# A target mean nearest-neighbour distance among crystals that contain silicon

The question: which of 12 crystals that contain silicon has a mean nearest-neighbour distance of 1.75 Å, within 0.03 Å? The mean nearest-neighbour distance is calculated with PBE in VASP, for one candidate at a time. The mean atomic mass of each candidate is known in advance. Here it is.

| candidate | mean atomic mass (u) |
|---|---|
| HfSi3Pb2N8 (Pm) | 56 |
| Ti2VNiSi4 (Pm) | 40 |
| Cr3Si (Pm-3n) | 46 |
| HfTi2Si3C6 (P31m) | 36 |
| PdIr3Si2Ge2 (Pm) | 111 |
| NiPd2Si6 (Immm) | 49 |
| Hf3SiO8 (P-43m) | 58 |
| Ti3VSi2Ge2 (Pmmm) | 49 |
| TaPt2Si (Pmc2_1) | 150 |
| Mg2SiO4 (P-3m1) | 20 |
| HfNbW2Si4 (Pmm2) | 94 |
| Ti2SiGe3 (Cm) | 57 |

Among crystals that contain silicon, a higher mean atomic mass mostly goes with a larger mean nearest-neighbour distance. We use this to choose the next candidate. The first candidate is TaPt2Si. Its mean nearest-neighbour distance comes out at 2.53 Å. That is too high. So we pick a crystal with a lower mean atomic mass: Hf3SiO8, whose mean atomic mass is 58 u. It gives 1.91 Å. A straight line through the last two results puts the target at a mean atomic mass of about 34 u. Of the candidates left, HfTi2Si3C6 comes nearest, at 36 u, and it gave 1.94 Å. HfTi2Si3C6 does not follow the rule of thumb. Its result is further from the target. Other things besides the mean atomic mass matter, so we press on. A lower mean atomic mass should bring the value down. So we try Mg2SiO4, at 20 u. The result is 1.74 Å. The search ends with Mg2SiO4, at 1.74 Å, after four runs.